**Which biaxial strain in the (001) plane gives Zr2Hf3CN4 (Immm) the wanted density**

I want to know at which biaxial strain in the (001) plane the density of Zr2Hf3CN4 (Immm) reaches 10.60 g/cm³, within 0.03 g/cm³. I answer this with PBEsol calculations in VASP. The available runs cover 0, +1.2, +2.4 and +3.6 % and nothing in between.

Starting at 0 %, I obtain 11.16 g/cm³. At this point the value was too high, and it is known that stretching a crystal usually lowers its density. Following that, I tried +2.4 %, which gave 10.80 g/cm³. A linear estimate gives about +3.7 %. The nearest available setting is +3.6 %, and there the value is 10.62 g/cm³. This lies close enough to the target of 10.60 g/cm³, and I stopped after three runs.